Searching crystals of space group R3m that contain phosphorus for a chosen minimum direct gap

Among 8 crystals of space group R3m that contain phosphorus, we search for one with a minimum direct gap of 0.60 eV, within 0.04 eV, calculating each candidate in turn with PW91 in SIESTA 5.4.2. Each candidate's mean nearest-neighbour distance comes from earlier calculations and appears in the table below.

| candidate | mean nearest-neighbour distance (Å) |
|---|---|
| GaAlP2 | 2.40 |
| Ga3In2P5 | 2.44 |
| B7Sb4P3 | 2.10 |
| B2PN | 1.70 |
| Ga3In4As2P5 | 2.52 |
| GaInP2 | 2.45 |
| AlBP2 | 2.12 |
| Al7Sb4P3 | 2.52 |

In earlier results for crystals of space group R3m that contain phosphorus, candidates whose mean nearest-neighbour distance is larger mostly have a minimum direct gap that is smaller. This guides which one the search tries. For AlBP2, the first candidate, the calculation returns 1.21 eV. Too high. We turn to GaInP2, whose mean nearest-neighbour distance is larger at 2.45 Å, and obtain 0.48 eV. The last two results, joined by a straight line, suggest a mean nearest-neighbour distance of about 2.40 Å. Among those left, GaAlP2 (2.40 Å) fits best. Its result is 1.70 eV. A linear estimate places the target at a mean nearest-neighbour distance of about 2.45 Å. The candidate nearest to that is Ga3In2P5, at 2.44 Å, and it gives 0.60 eV. The result meets the target of 0.60 eV, so this crystal is the answer.